Choosing the pressure for a target density in MgPbTeSe (P3m1)

Our goal here: a density of 5.793 g/cm³ for MgPbTeSe (P3m1), within 0.030 g/cm³, by choosing the right pressure. All runs are done with WC in GPAW 26.7.0. Calculations are limited to this set: 0, 1.5, 3 and 4.5 GPa.

Our starting point is 0 GPa, with a result of 5.317 g/cm³. It helps to remember that pressure raises the density. Our value is too low, so 3 GPa is the next setting on the right side, and it gives 5.784 g/cm³. At 3 GPa the value is 5.784 g/cm³, which is close enough to 5.793 g/cm³. This took two runs.